For Li2BrCl (P3m1), the biaxial strain in the (0001) plane giving a minimum direct gap of 5.59 eV within 0.01 eV is located with revPBE+D3(BJ) calculations in VASP. The settings available for runs are limited to -1, 0, +1 and +2 %.

A first run is made at 0 %, giving 5.56 eV. This is too low, and the direction is not yet known, so a second run is made at +1 %. It gives 5.59 eV. This result lies within the tolerance of the target value, so no further runs were made.